The formation energy is to be -1.69 eV/atom, within 0.01 eV/atom, for one of 9 crystals that contain gold. Candidates are calculated singly with PBE+U, using VASP.

For reference, earlier calculations provide the volume per atom of every candidate:

| candidate | structure | volume per atom (Å³) |
|---|---|---|
| MnAu2F6 | P4_2/mnm | 15.43 |
| GdAl8Au4Si | I4/mmm | 18.73 |
| NiAu10Pb3O12 | C2 | 15.69 |
| Eu2AuPd3Si4 | P-4m2 | 18.70 |
| Gd3Ga8Au2Hg | Immm | 20.09 |
| Gd2DyGa9Au2 | C2/m | 19.58 |
| EuAl7Au3 | R-3c | 18.73 |
| Eu12Fe6Au | Im-3 | 30.51 |
| Gd3Ga8Au3 | Immm | 19.51 |

For crystals that contain gold, earlier results show the formation energy is mostly higher where the volume per atom is larger. That points the way.

1. We begin with Eu12Fe6Au, which gives 0.21 eV/atom.
2. Above target, so the next candidate has a smaller volume per atom. This is MnAu2F6, at 15.43 Å³, giving -1.69 eV/atom.

This is the crystal we were looking for, so the search ends here.